At which share of Zr replaced by Ti does the maximum zone-centre vibration frequency of Zr3HfO8 (Amm2) reach 671.5 cm⁻¹, within 5.0 cm⁻¹? We answer this with calculations using PBEsol in VASP. Only the following settings can be used in a run: 0, 33.3, 66.7 and 100 %.

The first setting tried is 33.3 %, which gives 707.9 cm⁻¹.

This is too high. One run does not show which direction to go, so a second run is made at 0 %. It gives 668.1 cm⁻¹.

No further runs are needed, because this value is within the tolerance. In total, the search took two runs.